We searched for the biaxial strain in the (10-10) plane that gave CaMg2Sb2 (P-3m1) a density of 4.16 g/cm³, within 0.01 g/cm³. The calculations used LDA in SIESTA 5.4.2. The answer had to come from runs at -1.2, 0, +1.2 and +2.4 %. Those were the only settings allowed.

First we tried 0 %. That gave 4.09 g/cm³.

We had a value that was too low. The physics was clear: stretching a crystal usually lowers its density. So −1.2 % came next. Its result was 4.16 g/cm³.

This was within the tolerance. The search stopped.